We want to know at which biaxial strain in the (001) plane the band gap of ZrHfO4 (P-4m2) reaches 4.28 eV, within 0.02 eV. We answer this with PBE calculations in CP2K. The atomic positions and cell shapes had already been relaxed with PBEsol, not with the method used for these calculations. Runs are available at 0, +0.5, +1 and +1.5 % and at no other settings.

Starting at +1.5 %, we get a result of 4.06 eV.

With the starting setting at the edge of what is available and its result below the target, the search can only proceed in one direction. It moves to +1 %, where the calculation returns 4.17 eV.

Drawing a straight line through the last two points puts the target near +0.50 %. We run the closest available setting, +0.5 %, and obtain 4.27 eV.

With this result inside the tolerance, we stop after three runs.

Each of the runs above appears in the table below, in the order it was made.

```
strain (%)  band gap (eV)
1.5                  4.06
1                    4.17
0.5                  4.27
```